The question is at which biaxial strain in the (0001) plane the maximum zone-centre phonon frequency without LO shift of MgZn2O3 (P3m1) reaches 718 cm⁻¹, within 2 cm⁻¹. I answered it with rigid-ion Morse calculations in LAMMPS. For this one, runs can be done at -3, -2, -1 and 0 % and nowhere in between.

I started at 0 %, which gives 694 cm⁻¹. The first run already used the setting at the end of the range, and the value came out too low. That leaves only the settings on one side to try, so the next run was −1 %. It gave 706 cm⁻¹. The linear estimate through the last two runs is about −2.0 %. Running the nearest setting, −2 %, gives 718 cm⁻¹. That meets the target within the tolerance, and the search ends here.